Task: find the biaxial strain in the (0001) plane at which the mean nearest-neighbour distance of GeSb2Te4 (R-3m) reaches 2.9956 Å, within 0.0020 Å. Calculations use PBEsol in VASP 6.6.1. The run grid is fixed at 0, +1.5, +3 and +4.5 %. Points between these settings cannot be run.

The first run is at +3 %. It gives 3.0060 Å. Current result: too high. From physics, stretching a crystal usually moves its atoms apart. So the search moves to 0 %. Result: 2.9822 Å. A straight line through the last two runs reaches the target at about +1.7 %. The nearest available setting is +1.5 %. It gives 2.9959 Å. The target was 2.9956 Å. This result is within the tolerance, so the search stops.